Search over strain along [11-20] under uniaxial stress for Si7C (P3m1). Target transverse strain: -0.17 % ± 0.04 %. Method PBE, program VASP 6.6.1. Runs are possible only at -1.6, -0.8, +0.8 and +1.6 %.

Run 1: -1.6 %, result 0.36 %. As a crystal that is stretched in one direction usually shrinks across it, a value that is too high calls for a step toward -0.8 %. That run gives 0.18 %. Drawing a line through the last two results gives about +0.76 %. At +0.8 % the result is -0.18 %. This result is close enough to -0.17 %, and the search ends.